## Screening films that contain nitrogen by ionisation energy

Among 16 films that contain nitrogen, one with an ionisation energy of 5.60 eV, within 0.09 eV, is wanted. The calculations are done with HSE06@PBE in GPAW, candidate by candidate. The crystal structures were relaxed beforehand with PBE, a different method from the one used for these calculations. For each candidate we already have the band gap from previous calculations:

| candidate | crystal structure | film | band gap (eV) |
|---|---|---|---|
| Al5B5Sb2N8(11-20) | – | 7 Å, Sb at the surface | 1.838 |
| AlIn2N3(100) | Cmc2_1 | 10.3 Å | 1.789 |
| Al5P4N(100) | Imm2 | 7.5 Å | 2.257 |
| YAl6In2N9(11-20) | – | 10 Å, Y at the surface | 2.503 |
| MgGeN2(100) | Pna2_1 | 8.3 Å | 2.454 |
| Mg2ZnSi3N6(010) | Cm | 13.8 Å | 2.510 |
| LiSiNO(100) | Pca2_1 | 10.5 Å | 5.024 |
| InAlN2(11-20) | P3m1 | 8.3 Å | 1.976 |
| BN(10-10) | wurtzite | 19.9 Å | 5.266 |
| Ga4In2AsP4N(100) | – | 8 Å, N at the surface | 1.624 |
| Si3N4(0001) | P6_3/m | 5.9 Å | 3.639 |
| Al2GaP2N(100) | I-4m2 | 7.3 Å | 1.658 |
| AlB2N3(010) | Cm | 5.3 Å | 3.744 |
| ZnSiN2(11-20) | R3m | 7.6 Å | 2.483 |
| Al2InN3(11-20) | – | 10 Å, In at the surface | 2.157 |
| Al5In2N7(0001) | – | 15 Å, In at the surface | 1.050 |

In earlier results for films that contain nitrogen, the band gap and the ionisation energy mostly rise together, so a larger band gap points to a higher ionisation energy. This guides the choice. The search starts with Al5P4N(100), which gives 6.15 eV. Too high. The next choice is Ga4In2AsP4N(100), with a smaller band gap of 1.624 eV, and it yields 5.65 eV. This result meets the tolerance, so this crystal is the one we wanted.